For GaTe (single layer), the strain along the line at right angles to a shortest lattice vector under uniaxial stress is adjusted until the calculated band gap lies within 0.010 eV of 1.626 eV. All runs use PBEsol in Quantum ESPRESSO. Calculations are available only at the following settings: 0, +1, +2 and +4 %.

Run 1: at 0 %, result 1.361 eV. With +1 %, the next run gives 1.449 eV. This setting was chosen because the first run, made at the outermost available setting, gave a value below the target, which leaves settings on one side only. Right direction, insufficient step. Next run at +2 %: 1.531 eV. A straight line through the two most recent runs puts the target at roughly +3.2 %. The next run uses +4 %, the closest possible setting, and yields 1.625 eV. The deviation from 1.626 eV is within the tolerance. The search is complete after four runs.